**Finding the biaxial strain in the (001) plane that gives Ta2O5 (Pmmn) a chosen minimum direct gap**

What biaxial strain in the (001) plane brings the minimum direct gap of Ta2O5 (Pmmn) to 3.144 eV? We accept anything within 0.020 eV and find it with PBE calculations in Quantum ESPRESSO. Keep in mind that runs are possible only at -1, -0.5, 0, +0.5 and +1 %, and at no other setting.

First we try 0 %. The result is 2.992 eV. That is too low, and from one run we can't tell which way to go. So we try −0.5 % as well, which gives 3.067 eV. A straight line through the two most recent points crosses the target at about −1.01 %. Running at the nearest setting, −1 %, gives 3.146 eV. That is within the tolerance, and the search stops after three runs.